# Finding the strain along [110] under uniaxial stress that gives WSi2 (I4/mmm) the wanted volume per atom

For WSi2 (I4/mmm), the volume per atom is to be brought to 13.191 Å³, within 0.020 Å³, by varying the strain along [110] under uniaxial stress. Calculations with PBEsol in VASP supply the values. No setting other than -2, -1, 0, +1 and +2 % is available for a run.

A first calculation at 0 % yields 13.379 Å³.

The value so far is too high. Since stretching a crystal usually gives it more volume, the next setting is -1 %. It gives 13.283 Å³.

A linear estimate from the last two results puts the target near -2.0 %. The closest setting available, -2 %, gives 13.188 Å³.

With the target at 13.191 Å³, the result falls within the tolerance. The search therefore stops.

For reference, the runs are tabulated below in the sequence in which they were carried out.

| strain (%) | volume per atom (Å³) |
|---|---|
| 0 | 13.379 |
| -1 | 13.283 |
| -2 | 13.188 |